## Selection by transverse speed of sound within a set of crystals that contain silicon

We sought to identify which of 13 crystals that contain silicon has a transverse speed of sound of 3.92 km/s, to within 0.20 km/s, by calculating the transverse speed of sound of one candidate at a time with GFN1-xTB in tblite. Below, the candidates are listed together with their previously known mean atomic mass.

| candidate | structure | mean atomic mass (u) |
|---|---|---|
| ZrSi5N8 | Pm | 24.6 |
| Si3Ge4Sn3 | R3m | 73.1 |
| SiGe3 | P-4m2 | 61.5 |
| Si7SnC8 | P3m1 | 25.7 |
| Si8GeC | Imm2 | 30.9 |
| Si2Ge3Sn3 | P3m1 | 78.8 |
| SiGe2Sn3 | Imm2 | 88.2 |
| Si4PbC5 | I-4 | 38.0 |
| SiGeC6 | P-4m2 | 21.6 |
| Si4Ge3Sn | P-43m | 56.1 |
| Si2Ge2Sn | Cm | 64.0 |
| Si7Ge3 | R3m | 41.4 |
| Si3GeSn4 | Cm | 79.0 |

Among crystals that contain silicon, earlier results show that a higher mean atomic mass generally goes with a lower transverse speed of sound. This trend guided the choice of candidates.

1. We began with SiGe3, for which the transverse speed of sound was calculated to be 2.92 km/s.
2. Since the value was too low, Si4Ge3Sn was calculated next, its mean atomic mass of 56.1 u being lower. The result was 2.96 km/s.
3. With the result below the target, the search moved to Si7Ge3, whose mean atomic mass is lower at 41.4 u, and obtained 3.75 km/s.

As the value lies within the tolerance, this is the crystal sought, found after three runs.